Pressure and the effective hole mass of HgF2 (fluorite)

We seek the pressure that brings the effective hole mass of HgF2 (fluorite) to 2.388 mₑ, within 0.010 mₑ, using PBEsol calculations in VASP. Only the settings 0, 1.5, 3 and 6 GPa are available for calculation.

Starting at 0 GPa: 2.461 mₑ.

Since the first run already sat at an end of the range and came out too high, every remaining candidate lies on one side of it. Next: 3 GPa. Result: 2.324 mₑ.

Estimate (straight line, last two runs): 1.6 GPa. Available setting closest to it: 1.5 GPa, with 2.393 mₑ.

That meets the target of 2.388 mₑ within the tolerance, so no further run is needed.